## Determination of the biaxial strain in the (100) plane at which Si2GeN4 (P2_1/m) attains a specified effective electron mass

Calculations with PBEsol in VASP 6.6.1 are used to establish the biaxial strain in the (100) plane that gives Si2GeN4 (P2_1/m) an effective electron mass of 0.415 mₑ, to within 0.003 mₑ. No settings other than -2.4, 0, +1.2 and +2.4 % are available for runs.

At 0 %, a value of 0.425 mₑ is obtained. As the result is too high and a single run does not indicate the direction, a second calculation is performed at +2.4 %, yielding 0.408 mₑ.

From a straight line through the two latest points, the target is expected at about +1.4 %. A run at +1.2 %, the nearest possible setting, gives 0.415 mₑ. Agreement with the target within the tolerance is reached, and the search is closed, three runs having been made.